# Screening crystals of space group Pmm2 for a target maximum zone-centre phonon frequency without LO shift

To find a maximum zone-centre phonon frequency without LO shift of 372.55 cm⁻¹ within 10.00 cm⁻¹ among 10 crystals of space group Pmm2, we calculated the candidates one at a time with PBE+D3(BJ) in CP2K 2026.2. Earlier calculations give the mean nearest-neighbour distance of each candidate, listed below.

```
candidate   mean nearest-neighbour distance (Å)
ZnCdTeSe                                  2.583
CdHgTeSe                                  2.721
GaSbAsN                                   2.239
Al4SbAs3                                  2.483
SrCaPI                                    2.862
CdHgPCl                                   2.529
GaInSbN                                   2.228
AlInBiAs                                  2.619
Cd3HgSe2S2                                2.588
CdSnTeSe                                  2.855
```

Earlier results for crystals of space group Pmm2 show that those with a larger mean nearest-neighbour distance mostly have a lower maximum zone-centre phonon frequency without LO shift. This helps decide which candidate to try next.

First up is Cd3HgSe2S2. Its maximum zone-centre phonon frequency without LO shift comes out at 268.98 cm⁻¹.

That is too low, so next comes a crystal with a smaller mean nearest-neighbour distance: Al4SbAs3, at 2.483 Å. It gives 378.21 cm⁻¹.

That fits, so the search stops with this crystal.